**Tuning the band gap of ZnCd7S8 (P3m1) through the biaxial strain in the (11-20) plane**

We vary the biaxial strain in the (11-20) plane for ZnCd7S8 (P3m1). The goal is a band gap of 1.252 eV, within 0.002 eV. The calculations use PW91 in VASP. The atomic positions and cells had already been relaxed with PBEsol. The calculations can be done only at -0.8, 0, +0.8 and +1.6 %.

We begin with -0.8 %. This gives 1.258 eV.

The first run sits at one end of the available settings. Its value is too high. Settings on one side remain to be tried. Next comes 0 %, with a result of 1.253 eV.

This value is close enough to the target. No further runs are needed.